We look for the biaxial strain in the (100) plane at which BaSrRu2O6 (Amm2) has a density of 6.589 g/cm³, within 0.010 g/cm³. All runs use MACE-MPA-0 in MACE 0.3.16. Calculations can be run at -1.5, -0.75, 0, +0.75 and +1.5 % and at no other settings.

Starting at -1.5 % gives 6.704 g/cm³. It is known that stretching a crystal usually lowers its density. With the value too high, the next setting is 0 %, and it gives 6.585 g/cm³.

That lies within tolerance of the target of 6.589 g/cm³. The search ends after two runs. Between the runs, linear interpolation places exactly 6.589 g/cm³ at about -0.050 %.